## Selection of a crystal with a given elastic constant C12 from crystals with the half-Heusler structure

Among 12 crystals with the half-Heusler structure, a crystal with an elastic constant C12 of 90.92 GPa (tolerance 3.00 GPa) is sought. Candidates are calculated one after the other with MACE-MPA-0 using MACE 0.3.16.

For each candidate, the mean nearest-neighbour distance from earlier calculations is given in the table below.

```
candidate	mean nearest-neighbour distance (Å)
NaAlGe	2.766
NiReAs	2.453
ScNiSb	2.646
ScNiP	2.446
TiMoSi	2.561
PdSiAs	2.592
ScNiAs	2.520
PtRhSi	2.449
NiPdSi	2.430
CoNiSi	2.335
AuSiAs	2.698
ScNiBi	2.712
```

Among crystals with the half-Heusler structure, those with a larger mean nearest-neighbour distance have mostly been found to have a lower elastic constant C12. The choice is guided accordingly.

The first candidate is PtRhSi, and its elastic constant C12 comes out as 123.45 GPa. As the value lies above the target, TiMoSi is selected, having a larger mean nearest-neighbour distance of 2.561 Å. It gives 126.94 GPa. With TiMoSi, the distance to the target increases, so the mean nearest-neighbour distance cannot be the only relevant quantity. The search is carried on. As the value lies above the target, ScNiSb is selected, having a larger mean nearest-neighbour distance of 2.646 Å. It gives 75.07 GPa. By a straight line through the last two points, the target lies near a mean nearest-neighbour distance of 2.620 Å. PdSiAs, with 2.592 Å, comes closest and gives 89.05 GPa. This is the crystal that was sought, and the search ends after four runs.